Which of 9 crystals of space group I4/mmm has a mean nearest-neighbour distance of 2.363 Å, within 0.010 Å? Calculations with MACE-MPA-0 in MACE, one candidate at a time, can find out. Already on hand for all candidates is the mean atomic mass, given below.

| candidate | mean atomic mass (u) |
|---|---|
| CaC2 | 21.4 |
| LaCu2PS2 | 60.2 |
| Ti3Ru2 | 69.1 |
| Co2Pt3Si10 | 65.6 |
| SrPd2Ge2 | 89.1 |
| Ti2RuMo2 | 77.7 |
| Y4Sb2O | 87.9 |
| CaFe2P2 | 42.7 |
| RuGe2 | 82.1 |

A useful pattern holds for crystals of space group I4/mmm in earlier results: a higher mean atomic mass mostly comes with a larger mean nearest-neighbour distance.

1. A calculation for RuGe2 opens the search and yields 2.678 Å.
2. Too high, then. Next is LaCu2PS2, whose mean atomic mass of 60.2 u is lower, and it yields 2.533 Å.
3. Above the target, then. Next in line is CaFe2P2, chosen for its lower mean atomic mass of 42.7 u, and it gives 2.362 Å.

This is the crystal the search was looking for, found after three runs.